The maximum zone-centre phonon frequency without LO shift of InP (zinc blende) is to be brought to 312.5 cm⁻¹, with a tolerance of 0.5 cm⁻¹, by varying the strain along [111] under uniaxial stress. All values are obtained from LDA calculations in SIESTA. It is assumed that runs are possible at -2, -1, 0, +1 and +2 % and at no other settings.

A first run is made at +2 %, and a value of 306.6 cm⁻¹ is obtained. The value from the first run, made at a limiting setting, is too low. The search is thus confined to one side, and +1 % is tried next, giving 308.1 cm⁻¹.

From a linear estimate based on the last two results, the target should be reached near -1.9 %. The run is therefore made at -2 %, the closest setting available, and 315.9 cm⁻¹ is obtained. The linear estimate from the last two runs is about -0.7 %. Since -1 % is the nearest available setting, it is chosen, and it gives 312.7 cm⁻¹. This value is accepted, as it lies within the tolerance of the target.